We are looking among 13 crystals that contain vanadium for one with a mean nearest-neighbour distance of 2.9810 Å, to within 0.0400 Å. Each candidate is calculated separately with PBE in GPAW 26.7.0. Each candidate's mean atomic mass is known in advance and given below.

| candidate | structure | mean atomic mass (u) |
|---|---|---|
| VSe | NiAs type | 64.96 |
| VS | Pnma | 41.50 |
| V2SiN | P4/mmm | 35.99 |
| VMnBi2 | P-3m1 | 130.96 |
| V3Si | Pm-3n | 45.23 |
| ScHf2V | Pmm2 | 113.22 |
| NbV3SiC3 | Immm | 38.73 |
| ZrHfTiVO8 | Cmm2 | 41.38 |
| VB2 | P6_3/mmc | 24.19 |
| Ta2VSi6 | C222 | 64.59 |
| VAlO4 | I-4m2 | 23.65 |
| TiVCN | R3m | 31.21 |
| Hf2NbVSi4 | Pmmm | 76.65 |

A useful guide for crystals that contain vanadium: in earlier results, a higher mean atomic mass mostly came with a larger mean nearest-neighbour distance. We choose candidates with this in mind. For NbV3SiC3, the first candidate, the mean nearest-neighbour distance is 2.1080 Å. To bring the value up we choose a higher mean atomic mass: ScHf2V has 113.22 u and gives 2.9899 Å. This is close enough to the target of 2.9810 Å, and the search ends with this crystal after two runs.